Using GPAW with PBEsol, runs at several values of the biaxial strain in the (110) plane are made until the density of TiVBe4 (F-43m) is within 0.006 g/cm³ of 3.498 g/cm³. Runs are available only at the following settings: 0, +0.8, +1.6 and +2.4 %.

The search starts at 0 %, which gives 3.626 g/cm³. The value so far is too high. Since stretching a crystal usually lowers its density, the next setting to try is +1.6 %, and it gives 3.539 g/cm³. Drawing a straight line through the last two results puts the target near +2.35 %. The closest setting on offer is +2.4 %, and it gives 3.496 g/cm³. This is close enough to 3.498 g/cm³, so no further runs are needed.